Our target is a density of states near the Fermi level of 0.552 states/eV per atom, with a tolerance of 0.030 states/eV per atom, somewhere among 13 films with (110) faces that contain ruthenium. We calculate the candidates one by one with PBEsol in SIESTA 5.4.2. The table below lists the mean nearest-neighbour distance of every candidate, as known from earlier calculations.

| candidate | crystal structure | film | mean nearest-neighbour distance (Å) |
|---|---|---|---|
| LiIn2Ru(110) | Heusler | 11.4 Å | 2.75 |
| HfAlRu2(110) | – | 9 Å, Al at the surface | 2.61 |
| TaAlNiRu(110) | P4mm | 6.3 Å | 2.54 |
| HfRu(110) | – | 9 Å, Hf at the surface | 2.69 |
| Fe2Ni2Ru(110) | – | 8 Å, Ru at the surface | 2.36 |
| RuO2(110) | I4_1/amd | 5.4 Å | 1.88 |
| AgRu3(110) | P4/mmm | 5.7 Å | 2.61 |
| FeRu2Si(110) | Heusler | 6.3 Å | 2.49 |
| HfTiRu2(110) | – | 9 Å, Ti at the surface | 2.60 |
| ZnRu2Ge(110) | P4/mmm | 6.3 Å | 2.53 |
| Ti2CuRu(110) | P4/mmm | 8.6 Å | 2.56 |
| ZrHfRu2(110) | – | 9 Å, Zr at the surface | 2.72 |
| AlRu(110) | CsCl type | 12.6 Å | 2.57 |

Earlier results for films with (110) faces that contain ruthenium show that those with a larger mean nearest-neighbour distance mostly have a lower density of states near the Fermi level. This guides which candidate to try next.

First up is ZrHfRu2(110), with a result of 0.731 states/eV per atom.

That is too high, so the next candidate has a larger mean nearest-neighbour distance: LiIn2Ru(110), with 2.75 Å. It gives 0.563 states/eV per atom.

Its result is within the tolerance, so the search stops here with this crystal as the answer.